The study searches 14 crystals that contain indium for one with a formation energy of -1.09 eV/atom, within 0.08 eV/atom. We compute the formation energy for one candidate after another, using SCAN in VASP 6.6.1.

Earlier calculations give the volume per atom of each candidate, as the table lists.

| candidate | structure | volume per atom (Å³) |
|---|---|---|
| In2AsP | Pmn2_1 | 26.80 |
| AlInSbN | R3m | 21.50 |
| InBi | R-3m | 29.43 |
| In3Sb2P | Imm2 | 31.33 |
| HfInN2 | P4/mmm | 12.23 |
| YAl3InN5 | Imm2 | 10.43 |
| GaInN2 | P3m1 | 13.44 |
| In6MoO12 | R-3 | 12.29 |
| YInN2 | R-3m | 13.58 |
| Sc3InN4 | Cmmm | 11.71 |
| Al3GaIn4N8 | Cm | 12.96 |
| Ga3InN4 | P-4m2 | 12.33 |
| GaInSb2N4 | Pm | 16.56 |
| ScIn3O6 | Pc | 12.09 |

The choice follows a trend in earlier results for crystals that contain indium: a larger volume per atom usually comes with a higher formation energy.

InBi comes first and gives 0.14 eV/atom.

Since the value lies above the target, we choose a smaller volume per atom and calculate GaInSb2N4 (16.56 Å³), which gives 0.23 eV/atom.

Against expectation from the volume per atom, the value for GaInSb2N4 lies further from the target. We carry on with the search. Since the value lies above the target, we choose a smaller volume per atom and calculate YAl3InN5 (10.43 Å³), which gives -1.09 eV/atom.

The search therefore ends with this crystal after three runs.